The task is to find the pressure at which the density of LuNbO4 (P-4m2) reaches 9.073 g/cm³, within 0.070 g/cm³. We answer this with WC calculations in Quantum ESPRESSO. Runs are limited to 0, 5, 10 and 20 GPa, and no other setting can be chosen.

At 0 GPa, the first calculation gives 8.486 g/cm³.

The next run uses 10 GPa. It was chosen because the value so far is too low and because pressure raises the density. The result is 8.903 g/cm³.

Still short of the target after a step in the right direction, we go on to 20 GPa. The result is 9.256 g/cm³.

The search ends without a setting inside the tolerance. The target of 9.073 g/cm³ falls between the results of 10 GPa and 20 GPa, two neighbouring settings, but neither lands close enough. The better of them is 10 GPa, at 8.903 g/cm³. Linear interpolation between the two results gives about 14.8 GPa for the target.